# A basal-plane thermal expansion coefficient at 300 K target and a screen of crystals that contain lithium

To find a crystal among 10 crystals that contain lithium with a basal-plane thermal expansion coefficient at 300 K of 16 ×10⁻⁶/K (within 1 ×10⁻⁶/K), I calculated candidates one at a time using PET-OMAD-S in UPET 0.3.1. Based on earlier calculations, the candidates have the following bulk modulus:

```
candidate,bulk modulus (GPa)
KLiTe (P4/nmm),19.54
NaLi5Sb2 (P3m1),25.93
RbLiSe (P4/nmm),22.87
LiIO3 (P6_3),38.71
LiNbO3 (R-3),84.30
BaLiSb (P6_3/mmc),30.83
LiNbS2 (P6_3/mmc),80.42
LiNbO2 (P6_3/mmc),153.57
RbLiS (P4/nmm),26.21
LiRhO2 (R-3m),121.29
```

For crystals that contain lithium, earlier results suggest that a higher bulk modulus usually comes with a smaller basal-plane thermal expansion coefficient at 300 K, so the choice follows that trend.

The first candidate is RbLiSe, and its basal-plane thermal expansion coefficient at 300 K comes out as 36 ×10⁻⁶/K.

With the last result too high, LiRhO2 follows (bulk modulus 121.29 GPa, which is higher), and it gives 16 ×10⁻⁶/K.

This crystal matches 16 ×10⁻⁶/K within tolerance, which ends the search.